This memo tracks a search over 13 point defects in crystals that contain aluminium. Target maximum gap near the Fermi level: 2.12 eV, within 0.08 eV. Runs use PBE in VASP, one crystal at a time. Earlier runs already give the distance to the site's neighbours for all candidates. See the table.

```
candidate,crystal structure,defect,mean distance to neighbours (Å)
ScAlGaInS6,R3,"Sn-doped, cell of 40 atoms",2.63
Al5GaN6,Cm,5.56% C,1.97
YAlGaN3,Cm,16.7% Zr,2.18
Al2GaInO6,R3,"Sc-doped, cell of 40 atoms",2.11
Al5InN6,P31m,"Sn-doped, cell of 36 atoms",2.15
AlInS3,R-3,25% Cd,2.72
Al2O3,R-3c,"In-doped, cell of 40 atoms",2.13
Al2B3N5,Cm,20% C,1.57
AlGa3O6,Cm,"N-doped, cell of 30 atoms",1.90
GaAlP2,Pmc2_1,"Zn-doped, cell of 32 atoms",2.38
Al2GaInP4,P-42m,"Pb-doped, cell of 32 atoms",2.69
ScAlO3,R3c,25% Co,1.96
TaAlO4,I4_1md,"Si-doped, cell of 36 atoms",1.85
```

Earlier results for point defects in crystals that contain aluminium show that a larger distance to the site's neighbours mostly goes with a smaller maximum gap near the Fermi level. This guides the choice.

We start with Pb-doped Al2GaInP4. Result: 0.86 eV. Too low. Next is a crystal with a smaller distance to the site's neighbours: Zn-doped GaAlP2, at 2.38 Å. It gives 1.42 eV. Linear estimate from the last two results: distance to the site's neighbours near 1.99 Å. Closest remaining candidate: Al5GaN6 with 5.56% C, at 1.97 Å. Result: 2.83 eV. By a straight line through the last two results, the target lies near 2.18 Å in distance to the site's neighbours. YAlGaN3 with 16.7% Zr is closest at 2.18 Å. It gives 2.13 eV. This is the crystal that was looked for. The search ends after four runs.